The task: find the pressure that gives ZnAu (CsCl type) a density of 15.8 g/cm³, within 0.1 g/cm³. We calculate with PBEsol in the unnamed plane-wave code. Only a fixed set of settings is available: 0, 5, 10 and 20 GPa.

The first run, at 5 GPa, gives 14.7 g/cm³. Our current result is too low. Because pressure raises the density, we choose 10 GPa next. That run gives 15.1 g/cm³.

Fit a straight line to the last two points. It predicts the target at about 18.8 GPa. At 20 GPa, the nearest setting, we obtain 15.8 g/cm³. The result is within the tolerance, so no further run is needed.

The table below gives the runs in the sequence they were made.

```
pressure (GPa)	density (g/cm³)
5	14.7
10	15.1
20	15.8
```